## Setting the density of MgCl2 (CdI2 type) by varying the share of Mg replaced by Ca

For MgCl2 (CdI2 type), the share of Mg replaced by Ca giving a density of 2.337 g/cm³ (within 0.008 g/cm³) is determined by a series of r2SCAN+rVV10 runs in the unnamed code. Calculations are available for 0, 25, 50, 75 and 100 % only.

A first run at 100 % gives 2.228 g/cm³.

The first run was made at the extreme setting and gave a value that is too low, so only settings on one side remain. The next run, at 75 %, gives 2.263 g/cm³.

Linear estimation from the last two results gives about 22 %. At 25 %, the nearest setting available, 2.339 g/cm³ is obtained.

The target of 2.337 g/cm³ is met within the tolerance, and the search is stopped.